Aim: among 9 crystals of space group P-3m1, find one with a formation energy of -1.391 eV/atom, within 0.050 eV/atom. Candidates are calculated one by one with PBEsol in SIESTA.

Each candidate's mean atomic mass is already available:

| candidate | mean atomic mass (u) |
|---|---|
| CdAuSn2 | 136.70 |
| La2ScIn9 | 113.01 |
| Cs3BrCl2 | 91.59 |
| Ba2NbSbS6 | 68.17 |
| NiPdSn2 | 100.63 |
| La2ScTl9 | 180.18 |
| La2ScGa9 | 79.19 |
| TiV2MoN4 | 37.72 |
| HfTi2C2N | 52.04 |

Guide for the search: in crystals of space group P-3m1, earlier results pair a higher mean atomic mass mostly with a higher formation energy. Run 1: La2ScTl9. Result -0.296 eV/atom. Since the value is above the target, La2ScIn9 follows, with its lower mean atomic mass of 113.01 u. It gives -0.450 eV/atom. The result is too high. The next candidate is HfTi2C2N, with a lower mean atomic mass of 52.04 u. It gives -1.387 eV/atom. Search complete after three runs: HfTi2C2N, with -1.387 eV/atom.